## Which of the crystals that contain lithium has the density we want

The question is which of 16 crystals that contain lithium has a density of 2.354 g/cm³, within 0.300 g/cm³. I calculated the density for one candidate at a time, with PBE+D3(BJ) in VASP.

Below is the mean atomic mass of each candidate, known before the search.

```
candidate  structure  mean atomic mass (u)
Li3HS          Pm-3m                  10.8
LiF        rock salt                  13.0
Li4S5           P3m1                  20.9
K2LiAlH6       Fm-3m                  11.8
Li3BrO         Pm-3m                  23.3
LiTaO3           R3c                  47.2
LiC             Immm                   9.5
LiPb       CsCl type                 107.1
LiSe2          P-3m1                  55.0
LiSe6         P6/mmm                  68.7
LiPb4O8          P-4                  74.1
LiCl       rock salt                  21.2
LiY3           Fm-3m                  68.4
LiGa           Fd-3m                  38.3
LiNbO3           R-3                  29.6
LiH        rock salt                   4.0
```

I went by a trend seen in earlier results for crystals that contain lithium. Those with a higher mean atomic mass mostly have a higher density. I started with LiC, which gives 1.428 g/cm³. That is too low. So the next candidate has a higher mean atomic mass: Li4S5, at 20.9 u. It gives 2.202 g/cm³. So this is the crystal that meets 2.354 g/cm³.